Search for the biaxial strain in the (001) plane that brings the band gap of WO3 (ReO3 type) to 0.453 eV, within 0.007 eV, using PBEsol calculations in Quantum ESPRESSO 7.5. Calculations are limited to the settings 0, +0.8, +1.6 and +2.4 %.

At +1.6 % the result is 0.493 eV. Since the value is too high and one run cannot show the trend, a run at 0 % follows. It gives 0.582 eV. The last two runs, joined by a straight line, meet the target at roughly +2.32 %. Using +2.4 %, the nearest available, gives 0.449 eV. This is close enough to 0.453 eV, so the search ends here, after three runs.